Among 10 crystals that contain calcium, I searched for one whose minimum direct gap is 2.856 eV to within 0.100 eV. Each candidate was calculated separately with r2SCAN in the unnamed plane-wave code. From earlier calculations I already have the formation energy for every candidate, as shown in the following table.

| candidate | structure | formation energy (eV/atom) |
|---|---|---|
| Ca2GaSbO6 | P4/mmm | −2.37 |
| SrCaSn2O6 | I-42m | −2.45 |
| SrCaO2 | P-3m1 | −2.96 |
| CaAl2Te4 | P-42m | −0.84 |
| Ca4Bi2O | I4/mmm | −1.73 |
| SrCaO2 | P4/mmm | −3.05 |
| CaS2 | I4/mmm | −1.46 |
| Sr2Ca2As2O | Imm2 | −1.88 |
| Ca2ZrHfO6 | Fm-3m | −3.44 |
| CaLiF3 | cubic perovskite | −3.66 |

For crystals that contain calcium, earlier results show that a higher formation energy mostly goes with a smaller minimum direct gap, and I choose the next candidate on that basis.

I began with Ca2ZrHfO6, whose minimum direct gap I calculated as 4.083 eV. Since the value exceeds the target, I took SrCaO2 (P-3m1), whose formation energy is higher at −2.96 eV/atom. The result was 3.832 eV. Linear estimate: formation energy of about −1.09 eV/atom. Nearest remaining candidate: CaAl2Te4, −0.84 eV/atom. Result: 1.873 eV. The two latest results, joined by a straight line, point to a formation energy of roughly −1.90 eV/atom. I chose Sr2Ca2As2O, whose formation energy of −1.88 eV/atom is closest, and got 1.573 eV. For Sr2Ca2As2O the value moved the wrong way, so the formation energy is only a rough guide. The search continued. Since the value falls short of the target, I took SrCaSn2O6, whose formation energy is lower at −2.45 eV/atom. The result was 2.812 eV. That matches the target of 2.856 eV within the tolerance, so this is the crystal I was after.